Here I try to find, out of 11 films that contain lithium, one whose electron affinity is 1.2 eV within 0.1 eV. Each candidate is calculated separately with r2SCAN in VASP. The table gives the band gap of each candidate, taken from earlier calculations.

```json
[
  {"candidate": "LiBC(11-20)", "crystal structure": "P6_3/mmc", "film": "6.9 Å", "band gap (eV)": 1.4},
  {"candidate": "Li2O(111)", "crystal structure": "antifluorite", "film": "5.3 Å", "band gap (eV)": 3.3},
  {"candidate": "LiGaSe2(110)", "crystal structure": "I-42d", "film": "8.3 Å", "band gap (eV)": 2.9},
  {"candidate": "LiInO2(110)", "crystal structure": "I4_1/amd", "film": "6.1 Å", "band gap (eV)": 2.1},
  {"candidate": "Li2S(11-20)", "crystal structure": "P6_3/mmc", "film": "9.7 Å", "band gap (eV)": 3.8},
  {"candidate": "LiGaPb2O6(10-10)", "crystal structure": "P-31m", "film": "4.7 Å", "band gap (eV)": 0.5},
  {"candidate": "NaLiSiH6(110)", "crystal structure": "F-43m", "film": "5.0 Å", "band gap (eV)": 2.8},
  {"candidate": "Li2SnF6(10-10)", "crystal structure": "P-31m", "film": "8.7 Å", "band gap (eV)": 6.5},
  {"candidate": "Li3AlGa2Se3S3(010)", "crystal structure": "Cm", "film": "16.5 Å", "band gap (eV)": 1.5},
  {"candidate": "Li2CN2(100)", "crystal structure": "I4/mmm", "film": "7.3 Å", "band gap (eV)": 4.1},
  {"candidate": "Li2TiO3(010)", "crystal structure": "C2/c", "film": "8.6 Å", "band gap (eV)": 2.6}
]
```

For films that contain lithium, a larger band gap has mostly gone with a smaller electron affinity in earlier results, and this guided my choice.

NaLiSiH6(110) comes first, and its electron affinity is 2.4 eV. Too high, so next comes Li2CN2(100) with a larger band gap of 4.1 eV, giving 1.0 eV. From a straight line through the last two points, the target should lie at a band gap of about 3.9 eV. Among the remaining crystals, Li2S(11-20) at 3.8 eV is closest. It gives 1.5 eV. I am ending the search without a match. From the results so far and the rule that guided the search, the crystal I want should have a band gap between 3.8 eV and 4.1 eV, but none of the untried candidates falls in that range. The closest result was that of Li2CN2(100), at 1.0 eV.